Zn3TeS2 (P3m1): finding the right biaxial strain in the (0001) plane for a target volume per atom

This search looks for the biaxial strain in the (0001) plane that brings the volume per atom of Zn3TeS2 (P3m1) to 20.846 Å³ (tolerance 0.050 Å³). Calculations use LDA in SIESTA. The available settings are limited to -2, -1, 0, +1 and +2 %, and the answer must be sought among these.

We started at 0 % and got 21.142 Å³. With the value too high and knowing that stretching a crystal usually gives it more volume, we step over to -2 %. That run gives 20.613 Å³. From a straight line through the two latest results, the target should be near -1.1 %. At -1 %, the closest option, the result is 20.879 Å³. That matches 20.846 Å³ within the tolerance. Search finished.